The question addressed here was at which pressure the volume per atom of Ba2ZrTiO6 (P4/mmm) would equal 12.6 Å³ to within 0.1 Å³. It was answered with PBEsol calculations in Quantum ESPRESSO. The grid of settings comprised 0, 4, 8, 12 and 16 GPa only.

The initial setting was 0 GPa, giving 13.7 Å³. The value obtained so far was too high. Since pressure lowers the volume per atom, the next run used 8 GPa, which gave 13.1 Å³. A straight line through the last two runs reached the target at about 14.7 GPa. The nearest available setting was 16 GPa, which gave 12.6 Å³. The result met the target of 12.6 Å³ within the tolerance, so no further runs were made.